This entry searches 10 crystals of space group C2 for a Debye temperature of 253.7 K, allowing a deviation of 20.0 K. Each candidate is calculated separately with PET-MAD-S 1.6 in UPET. For each of the candidates, the volume per atom is already known from previous calculations and is shown below.

<table>
<tr><th>candidate</th><th>volume per atom (Å³)</th></tr>
<tr><td>In2Ag2SeS3</td><td>25.3</td></tr>
<tr><td>Al5Sb2AsN2</td><td>18.5</td></tr>
<tr><td>In2Cu2SeS3</td><td>22.0</td></tr>
<tr><td>In5Sb2AsN2</td><td>24.3</td></tr>
<tr><td>Cu3AuSn4</td><td>19.8</td></tr>
<tr><td>Al2Cu2TeS3</td><td>20.3</td></tr>
<tr><td>AlInHgTe2S2</td><td>29.7</td></tr>
<tr><td>In2Au2SeS3</td><td>25.1</td></tr>
<tr><td>Si3Ge3N8</td><td>10.3</td></tr>
<tr><td>Sc6GaInN8</td><td>11.3</td></tr>
</table>

Among crystals of space group C2, a larger volume per atom has generally gone together with a lower Debye temperature in earlier results, and the search makes use of this. The search begins with In2Au2SeS3. Its Debye temperature is calculated to be 154.9 K. Since the value is too low, In2Cu2SeS3 is calculated next, its volume per atom (22.0 Å³) being smaller. The result is 257.1 K. This crystal is the one sought, and the search concludes after two runs.